The task is to set the pressure so that the lattice parameter a of AlB3N4 (Pmm2) is 2.6321 Å, give or take 0.0007 Å. We use PBE+D3(BJ) calculations in VASP. The runs are limited to 0, 1, 2, 3 and 4 GPa.

The first run is at 0 GPa. It gives 2.6389 Å.

The value so far is too high. We know that pressure usually shortens the lattice parameters. So the next run used 2 GPa. It gave 2.6317 Å.

This is within the tolerance, and the search is finished.